The aim is to find the biaxial strain in the (001) plane at which LuNi4Sn (F-43m) has a density of 10.67 g/cm³, within 0.01 g/cm³. Each run is a PBEsol calculation in VASP 6.6.1. Only -1, -0.5, 0, +0.5 and +1 % are possible as settings for the runs.

At 0 %, the first value is 10.72 g/cm³.

The current result is too high, and stretching a crystal usually lowers its density. The search therefore continues with +0.5 %, which gives 10.68 g/cm³. This result is close enough to the target, so no further run is needed.